The question is which of 12 crystals that contain tellurium has a density of 5.735 g/cm³, within 0.100 g/cm³. The density is calculated for one candidate at a time with Stillinger-Weber in LAMMPS. For all candidates, the mean atomic mass is available beforehand, as listed below.

| candidate | mean atomic mass (u) |
|---|---|
| Zn4TeSe3 (P-43m) | 78.25 |
| ZnCd3TeS3 (R3m) | 78.30 |
| Zn2Cd2TeS3 (P3m1) | 72.42 |
| ZnCdTeSe (Cm) | 96.09 |
| Zn5Te3S2 (R3m) | 77.38 |
| Zn3Hg3Te5S (P3m1) | 122.33 |
| ZnHg5Te3Se3 (Cm) | 140.67 |
| Cd2Hg4Te3S3 (P3m1) | 125.51 |
| Cd4HgTe3Se2 (Imm2) | 119.10 |
| Zn2CdHg7Te10 (P1) | 146.17 |
| Hg4TeSeS2 (P-4m2) | 134.13 |
| Zn3CdTe2Se2 (Fmm2) | 90.21 |

In earlier results for crystals that contain tellurium, the densities and mean atomic masses mostly rise together: a higher mean atomic mass goes with a higher density. The search draws on this.

Beginning with Cd2Hg4Te3S3, the calculation yields a density of 7.194 g/cm³. Since the value exceeds the target, the next candidate should have a lower mean atomic mass. The calculation for Zn3CdTe2Se2, whose mean atomic mass is 90.21 u, gives 5.585 g/cm³. The straight line defined by the two most recent results reaches the target at a mean atomic mass near 93.50 u. Accordingly, ZnCdTeSe is calculated next, its mean atomic mass of 96.09 u being the closest among those left. The result is 5.694 g/cm³. The result matches the target of 5.735 g/cm³ within the tolerance, so this crystal is the one sought, found after three runs.